# Searching crystals of space group P4/mmm for a target longitudinal speed of sound

One candidate at a time, PBE calculations in VASP give the longitudinal speed of sound of 9 crystals of space group P4/mmm, until one reaches 2.699 km/s within 0.100 km/s.

Below, the mean atomic mass is listed for each candidate. These values are already known.

```
candidate,mean atomic mass (u)
Pt2SiGe,122.7
Li5InP,25.8
SrZr2SnO6,48.5
BaSrF4,50.2
TiRu2Mo,86.5
LaAu3,182.5
YPbPO,85.8
Ba2ZnHgO4,75.6
Al2CuRu,54.6
```

For crystals of space group P4/mmm, previous calculations show a trend: as the mean atomic mass rises, the longitudinal speed of sound mostly falls. A higher mean atomic mass therefore suggests a lower longitudinal speed of sound. We begin with SrZr2SnO6. Its longitudinal speed of sound comes out as 6.850 km/s. The result is above the target. We turn to Pt2SiGe, whose mean atomic mass is higher at 122.7 u, and obtain 3.718 km/s. Since the value exceeds the target, LaAu3 follows, with a higher mean atomic mass of 182.5 u. It yields 2.683 km/s. This result lies within the tolerance, which identifies the crystal being searched for.